PBEsol calculations in the unnamed plane-wave code are used to identify, among 14 crystals of space group I4_1/amd, a crystal whose band gap equals 0.6 eV within 0.1 eV. One candidate is calculated at a time.

Below, the candidates are given with the mean nearest-neighbour distance known from earlier calculations.

| candidate | mean nearest-neighbour distance (Å) |
|---|---|
| CaCr2O4 | 2.0051 |
| BSbO4 | 1.5787 |
| GaCuTe2 | 2.7144 |
| MgHfN2 | 2.1895 |
| ThGeO4 | 1.8611 |
| BaCu2O2 | 1.9739 |
| Ag2PbO2 | 2.1443 |
| ThO2 | 2.2899 |
| HoAgS2 | 2.6767 |
| Cu3O4 | 1.8664 |
| TaBO4 | 1.5651 |
| HoAgTe2 | 3.0079 |
| TiAg | 2.8474 |
| HoAgSe2 | 2.8011 |

Among crystals of space group I4_1/amd, a smaller band gap has mostly been found together with a larger mean nearest-neighbour distance in earlier work. The selection is guided accordingly.

For BaCu2O2, chosen as the starting candidate, the band gap is found to be 1.2 eV. A larger mean nearest-neighbour distance is sought next because the value is too high, and MgHfN2, with a mean nearest-neighbour distance of 2.1895 Å, gives 0.6 eV. This crystal is therefore the one sought, and the search was ended after two runs.